The task: find one of 10 crystals of four elements whose maximum zone-centre phonon frequency without LO shift is 421.1 cm⁻¹, within 20.0 cm⁻¹. We calculate candidates one by one with SevenNet-0 in SevenNet 0.13.0.

Earlier calculations give the volume per atom of each candidate. The table lists them.

| candidate | structure | volume per atom (Å³) |
|---|---|---|
| Mg2HfSnO6 | P4/mmm | 13.23 |
| Rb3K3Cu2O2 | P-4m2 | 33.40 |
| Sr2TiPbO6 | P4/mmm | 13.96 |
| LiTi2AlO6 | P4/mmm | 11.16 |
| BaPbI2F2 | R-3m | 33.58 |
| NbInGe2O6 | P4/mmm | 13.80 |
| ScAlGaN3 | I4mm | 10.01 |
| AlGa2Sb2As | I-4m2 | 22.47 |
| Ti3V3Si2Ge | P-6 | 14.60 |
| Al3InSb2P2 | R3m | 26.84 |

The choice follows a trend from earlier results for crystals of four elements: a larger volume per atom mostly comes with a lower maximum zone-centre phonon frequency without LO shift. The search begins with ScAlGaN3, at a maximum zone-centre phonon frequency without LO shift of 708.8 cm⁻¹. Too high. AlGa2Sb2As has a larger volume per atom, 22.47 Å³. Its result is 206.2 cm⁻¹. The linear estimate gives a volume per atom of about 17.14 Å³. Of the crystals left, Ti3V3Si2Ge lies nearest, at 14.60 Å³. We get 411.6 cm⁻¹. This crystal meets the target. No further calculation is needed.